### Share of Al replaced by Ga needed for a chosen volume per atom in MgAl2O4 (spinel)

We look for the share of Al replaced by Ga at which MgAl2O4 (spinel) has a volume per atom of 9.988 Å³. A deviation of up to 0.050 Å³ is accepted. Each run is an SG4 calculation with VASP. Runs are only possible at 0, 25, 50, 75 and 100 %.

Run 1 is at 25 % and gives 9.715 Å³.
We are below the target. With one point the direction is unclear, so the next run is at 0 %. It yields 9.473 Å³.
Drawing a straight line through the last two results gives about 53 %. The next run is at 50 %, the nearest option. The result is 9.956 Å³.
This value is close enough to the target of 9.988 Å³. The search took three runs.

The runs above are summed up in the next table. Rows follow the order of the runs.

```
share replaced (%),volume per atom (Å³)
25,9.715
0,9.473
50,9.956
```